The aim is to identify, among 16 films with (11-20) faces, a crystal whose surface energy is 1.145 J/m² within 0.050 J/m². Candidates are calculated sequentially with EAM, using LAMMPS. Values of mean nearest-neighbour distance for the candidates, as obtained in earlier calculations, are collected below.

```
candidate       crystal structure   film  mean nearest-neighbour distance (Å)
FeCoPt(11-20)                P3m1  6.6 Å                                2.501
Ag(11-20)                    R-3m  7.1 Å                                2.807
FeNiCu(11-20)                P3m1  5.0 Å                                2.461
Al2CuAg(11-20)              P-6m2  4.3 Å                                2.636
CoCu(11-20)                  R-3m  6.1 Å                                2.480
CoCu2(11-20)            CdI2 type  3.7 Å                                2.473
TiAl(11-20)               WC type  5.8 Å                                2.739
Cu3Au(11-20)                 R-3m  4.0 Å                                2.495
PdPt(11-20)                  R-3m  7.0 Å                                2.639
AlAg(11-20)               WC type  5.9 Å                                2.746
Ag3Pd(11-20)                P-6m2  8.5 Å                                2.743
AgAu(11-20)                  R-3m  5.7 Å                                2.731
AlCu(11-20)                  R-3m  7.0 Å                                2.569
AgPt(11-20)               WC type  5.6 Å                                2.625
AgAu2Pd(11-20)              P-6m2  5.8 Å                                2.698
TaWMo(11-20)                 P3m1  9.1 Å                                2.729
```

The selection relies on a trend seen in earlier results for films with (11-20) faces: a larger mean nearest-neighbour distance mostly accompanies a lower surface energy. The search begins with TaWMo(11-20), which gives 2.291 J/m². As the result lies above the target, Ag(11-20) is chosen next for its larger mean nearest-neighbour distance of 2.807 Å. It yields 1.079 J/m². With the value too low, the next choice is AlAg(11-20), whose mean nearest-neighbour distance of 2.746 Å is smaller. The calculation gives 1.114 J/m². This meets the target within the tolerance, and the crystal sought is thus identified.